**Which biaxial strain in its plane gives WSeS (single layer) the minimum direct gap we want?**

Using MS2 in GPAW 26.7.0, I look for the biaxial strain in its plane at which the minimum direct gap of WSeS (single layer) equals 1.64 eV, within 0.02 eV. You can choose among -1.5, -0.75, 0, +0.75 and +1.5 %, since these are the settings at which runs can be done.

Starting at +0.75 %, I obtain 1.72 eV.

The value is above the target. With a single run I cannot tell the direction, so I try +1.5 % next and get 1.63 eV.

With 1.63 eV at +1.5 %, I have reached 1.64 eV within the tolerance, after two runs.